We searched 12 crystals of three elements for a band gap of 0.94 eV (tolerance 0.10 eV), calculating one candidate after another with PBEsol+D3(BJ) in VASP. The crystal structures had been relaxed beforehand with r2SCAN.

For all candidates the mean atomic mass is already available:

```json
[
  {"candidate": "KTlO (C2/m)", "mean atomic mass (u)": 86.49},
  {"candidate": "Al3InO6 (R-3)", "mean atomic mass (u)": 29.18},
  {"candidate": "AlGaSe3 (C2/m)", "mean atomic mass (u)": 66.72},
  {"candidate": "NaBiTe2 (I4_1/amd)", "mean atomic mass (u)": 121.79},
  {"candidate": "In4TeS3 (Pm)", "mean atomic mass (u)": 85.38},
  {"candidate": "SnSiO4 (Pc)", "mean atomic mass (u)": 35.13},
  {"candidate": "Ga7As6P (R3)", "mean atomic mass (u)": 69.18},
  {"candidate": "GaAlAs2 (Cm)", "mean atomic mass (u)": 61.64},
  {"candidate": "GeSnO4 (Pc)", "mean atomic mass (u)": 42.56},
  {"candidate": "In7As6P (R3)", "mean atomic mass (u)": 91.73},
  {"candidate": "La2GaIn (P4/mmm)", "mean atomic mass (u)": 115.59},
  {"candidate": "SnSiO4 (Cmmm)", "mean atomic mass (u)": 35.13}
]
```

For crystals of three elements, earlier results show that a higher mean atomic mass mostly goes with a smaller band gap. The choice of candidate follows this. The first candidate is AlGaSe3, with a band gap of 0.23 eV. That is too low, so next is a crystal with a lower mean atomic mass: GaAlAs2, at 61.64 u. It gives 0.84 eV. This is the crystal sought, so the search ends here.